The pressure at which the minimum direct gap of WMoTe3Se (P3m1) equals 0.831 eV within 0.006 eV is sought. Calculations are carried out with r2SCAN+rVV10 in VASP 6.6.1. The geometries are those obtained from an earlier relaxation with rev-vdW-DF2. Calculations can be performed only at 0, 1, 2 and 3 GPa.

At 1 GPa, a value of 0.793 eV is obtained in the first run.

The value obtained so far lies below the target. To determine the direction in which to proceed, a run at 3 GPa is added, and 0.870 eV is obtained.

The last two runs are joined by a straight line, which meets the target at roughly 2.0 GPa. A run at 2 GPa, the nearest available setting, yields 0.832 eV.

With this result inside the tolerance, the search is complete after three runs.

The runs described in this section are collected below in the sequence in which they were made.

| pressure (GPa) | minimum direct gap (eV) |
|---|---|
| 1 | 0.793 |
| 3 | 0.870 |
| 2 | 0.832 |